For SrZrO3 (Pnma), the share of Sr replaced by Ba is sought at which the lattice parameter c comes to 5.8340 Å within 0.0080 Å. The runs use PBE in VASP. Calculations are available only at the following settings: 0, 25, 50, 75 and 100 %.

The search begins at 25 %, with a result of 5.8827 Å.

Since the value is too high and its trend unknown, a second run is made at 0 %. It yields 5.8295 Å.

The value falls inside the tolerance around the target, 5.8340 Å, and the search ends.

Between the runs, an interpolated value of exactly 5.8340 Å lies at about 2.1 %.